Crystals of space group P4_2/mnm: identification of a crystal with a target density

Among 13 crystals of space group P4_2/mnm, one with a density of 1.620 g/cm³ (tolerance 0.300 g/cm³) is sought. Each candidate is calculated in turn at the PBE level in the unnamed plane-wave code.

Known values of the mean atomic mass for all candidates are given in the following table.

| candidate | mean atomic mass (u) |
|---|---|
| CdS | 72.23 |
| GaO2 | 33.91 |
| WTe2 | 146.35 |
| CoPdO2 | 49.34 |
| GaSi2S2 | 38.00 |
| Si2Ge3 | 54.81 |
| AlP | 28.98 |
| InP | 72.90 |
| Ca | 40.08 |
| SiGeO4 | 27.45 |
| Be | 9.01 |
| HfO2 | 70.16 |
| Al3BN2 | 19.96 |

The selection uses a trend from earlier results for crystals of space group P4_2/mnm: where the mean atomic mass is higher, the density is mostly higher.

The first candidate is WTe2. Its density comes out as 8.964 g/cm³. Too high. Moving to a lower mean atomic mass, the next run is Ca (mean atomic mass 40.08 u), with a result of 1.579 g/cm³. The result matches the target, which identifies this crystal as the one sought and ends the search.